Among 15 crystals of four elements, the workflow seeks one with a minimum direct gap within 0.20 eV of 6.95 eV, calculating the minimum direct gap with TASK in VASP 6.6.1 for one candidate at a time. Crystal structures come from a prior relaxation with r2SCAN.

Candidates and their known mean atomic mass:

```
candidate,structure,mean atomic mass (u)
Al2InSbP2,Cm,58.7
Mg2AlAuTe4,I-42m,97.9
Al3GaAsP3,Pmm2,39.8
CaMgC2O6,R-3,18.4
LuYV2O8,I-4,41.1
ZnCdHgSe3,Imm2,102.5
Mg2ZrTiO6,P4/mmm,28.4
BaGaBO4,Pnma,40.3
La2ScAlO6,R-3,44.6
MgSiSbAs,I2_12_12_1,62.3
Mg3Si2GeP6,C2,32.3
AlGa2In2As5,I-4m2,77.1
YV2InO8,I-4,36.1
MgZrTiO5,Cmc2_1,30.4
ZrHf2TiO8,C2/m,52.0
```

Among crystals of four elements, earlier results show that a higher mean atomic mass mostly goes with a smaller minimum direct gap. This guides the choice of candidates.

Run 1: BaGaBO4, giving 5.84 eV.

Next, with a lower mean atomic mass: Mg2ZrTiO6 (28.4 u), giving 2.24 eV.

The step to Mg2ZrTiO6 led away from the target, which shows that mean atomic mass is only a rough guide. The search proceeds. Since the value is too low, the next candidate is CaMgC2O6, whose mean atomic mass is lower (18.4 u). Result: 6.97 eV.

This is the crystal being looked for. The search ends after three runs.